The task is to find, among 13 crystals that contain carbon, a crystal whose effective electron mass is 0.30 mₑ to within 0.03 mₑ. Each candidate is calculated separately using VASP 6.6.1 with PBEsol.

Before choosing, I collected the band gap of each candidate from earlier calculations, as shown in the following table.

```
candidate          band gap (eV)
ZrSnC2 (P-4m2)              0.30
Sc2CS (P3m1)                1.22
GeCO4 (P2_1)                3.50
MgAg2C2O6 (R-3)             1.31
Si7GeC8 (P3m1)              1.86
MnZnC2O6 (R-3)              2.06
SiC3 (P-4m2)                1.14
Si4PbC5 (I-4)               1.84
KCdCO3F (P-6m2)             1.87
Ge3C5 (P-43m)               1.22
GePbC2 (P-4m2)              0.43
CdCN2 (I-42d)               2.56
K2La2Si3CO12 (Pm)           2.52
```

For crystals that contain carbon, the effective electron mass is mostly larger where the band gap is larger, according to earlier results. This guided my choice. First I calculated MnZnC2O6, and the effective electron mass is 1.64 mₑ. Since the result is too high, I moved to ZrSnC2, whose band gap is smaller at 0.30 eV. The result is 0.31 mₑ. This crystal is the one that matches the target of 0.30 mₑ, so the search is complete.